We sought which of 12 films that contain nitrogen has a density of states near the Fermi level of 0.98 states/eV per atom, within 0.02 states/eV per atom, calculating the density of states near the Fermi level one candidate at a time with PBE in VASP.

From earlier calculations, the mean nearest-neighbour distance is available for all candidates. These values are listed below.

\begin{tabular}{lrrr}
\hline
candidate & crystal structure & film & mean nearest-neighbour distance (Å) \\
\hline
Hf2TiN3(010) & Immm & 4.5 Å & 2.1765 \\
Ta2Nb3N5(010) & Amm2 & 14.8 Å & 2.1853 \\
Fe2N(001) & Pbcn & 9.5 Å & 1.8732 \\
TiWN(11-20) & P3m1 & 7.5 Å & 2.0388 \\
ZrHfN(010) & Cmmm & 7.7 Å & 2.2206 \\
Ti2CN(11-20) & R-3m & 9.1 Å & 2.0623 \\
Ti2Mo2CN(100) & Imm2 & 8.4 Å & 2.0200 \\
TiMoN(100) & I-4m2 & 6.4 Å & 2.0409 \\
Zr2HfN3(10-10) & – & 8 Å, Hf at the surface & 2.2334 \\
Ta2MoN3(11-20) & – & 9 Å, Mo at the surface & 2.1505 \\
CrN(11-20) & WC type & 5.4 Å & 1.9292 \\
TaNbCN(11-20) & P3m1 & 4.5 Å & 2.1074 \\
\hline
\end{tabular}

In earlier results for films that contain nitrogen, crystals with a larger mean nearest-neighbour distance mostly had a lower density of states near the Fermi level, which guides the selection here.

For the first candidate, Ta2Nb3N5(010), the calculation gives 0.35 states/eV per atom. Since the result falls short of the target, we moved to a smaller mean nearest-neighbour distance and calculated Fe2N(001) (1.8732 Å), obtaining 0.99 states/eV per atom. With this result, the search has found the crystal it was looking for, after two runs.